At what biaxial strain in the (100) plane does the volume per atom of Hf2SiSnO8 (I-4m2) reach 12.270 Å³, within 0.030 Å³? Calculations with PBEsol in VASP are used to answer this. Results can be obtained at 0, +1.5, +3 and +4.5 % and at no other setting.

The first calculation, at +1.5 %, yields 12.027 Å³. The last value was too low, and stretching a crystal usually gives it more volume. Accordingly, +3 % is tried next and yields 12.253 Å³. This falls within the tolerance of the target, so the search ends.